Biaxial strain in the (0001) plane needed for a chosen volume per atom in Zn3SeS2 (P3m1)

Target: a volume per atom of 22.8 Å³ for Zn3SeS2 (P3m1), within 0.1 Å³. I vary the biaxial strain in the (0001) plane and calculate with optB88-vdW, using SIESTA. I can only run the calculation at 0, +1.5, +3 and +4.5 %.

I start at 0 %. It gives 21.5 Å³.

I need to correct a value that is too low. Given that stretching a crystal usually gives it more volume, the setting to try is +3 %. It yields 22.4 Å³.

A linear estimate gives about +4.3 %. I take +4.5 %, the nearest setting, and get 22.8 Å³.

This result is within the tolerance, so no further runs are needed.